Which share of Zn replaced by Mg gives ZnO (zinc blende) the wanted band gap

To find the share of Zn replaced by Mg at which the band gap of ZnO (zinc blende) is 3.679 eV, within 0.100 eV, I ran a series of calculations with HSE06@PBE in GPAW. The crystal structures themselves had been relaxed beforehand with PBEsol. The settings open to us are 0, 25, 50, 75 and 100 %, and no other values can be run.

To begin with I tried 100 %, which gave 5.216 eV.

Since the starting run sat at the extreme end of the range and its result was already too high, the search could only move the other way. I tried 75 % next and got 4.456 eV.

Drawing a straight line through the last two results puts the target at roughly 49 %. The closest setting I could use was 50 %, and there the result was 3.740 eV.

Since this lies within the tolerance, the search was complete after three runs.